Which of 13 crystals of space group F-43m has a shear modulus of 71 GPa, within 4 GPa? The shear modulus is calculated for one candidate at a time, with PET-OMat-S in UPET 0.3.1.

Earlier calculations provide the volume per atom of all candidates. They are collected in the table below.

```
candidate  volume per atom (Å³)
AlGaFe4O8                10.571
ScZrIr4                  16.974
TiVIrMo                  14.628
ZnNiCuPd                 12.864
LiInPtPb                 19.962
ZrHfCo4                  13.570
LaLuCrGa6                19.281
HfNi4Sn                  13.660
CrGaFeCo                 12.386
NiCuRh4S8                16.762
GdAgHgPt                 21.381
MgScTlAg                 21.022
ZrHfAlPt                 18.422
```

Among crystals of space group F-43m, a larger volume per atom mostly goes with a lower shear modulus, according to earlier results. The search made use of this. The search starts with NiCuRh4S8. The result is 29 GPa. The value is too low. The search moves to a smaller volume per atom. CrGaFeCo, with 12.386 Å³, gives 33 GPa. The result is below the target. So the next candidate has a smaller volume per atom: AlGaFe4O8, at 10.571 Å³. It gives 70 GPa. This crystal is therefore the one sought.